This section searches 8 crystals of space group P4/nmm that contain oxygen for a band gap of 1.794 eV within 0.070 eV, calculating one candidate at a time with LDA in Quantum ESPRESSO. Before these calculations, the structures were relaxed with PBE. For all candidates the mean atomic mass is available in advance. It is listed below.

```
candidate	mean atomic mass (u)
LaZnSbO	86
LaAgSO	74
MgPbO2	66
NbPO5	29
LiLaSO	48
Zn3SiO5	34
MgSnO2	44
LaCuSO	63
```

Among crystals of space group P4/nmm that contain oxygen, a higher mean atomic mass has mostly gone with a smaller band gap in earlier results, and the choice is made accordingly. The search begins with LiLaSO. Its band gap is 2.998 eV. Being above the target, the result points to a crystal with a higher mean atomic mass. For LaAgSO, with 74 u, the calculation gives 1.169 eV. A linear estimate from the last two results puts the target near a mean atomic mass of 65 u. The closest remaining candidate is MgPbO2, with 66 u, which yields 1.749 eV. The crystal sought has thereby been found, after three runs in total.